It is to be determined at which pressure the lattice parameter a of NiSi2 (fluorite) reaches 5.3401 Å, within 0.0020 Å. This is answered by calculations with PET-MAD-S 1.6 in UPET. The available settings are limited to 0, 1.5, 3 and 4.5 GPa, and no runs are possible at other values.

The search is started at 0 GPa, where 5.3698 Å is found.

Because pressure usually shortens the lattice parameters and the current value is too high, 3 GPa is chosen for the next run. It yields 5.3391 Å. This result is accepted as within the tolerance, and the search is concluded.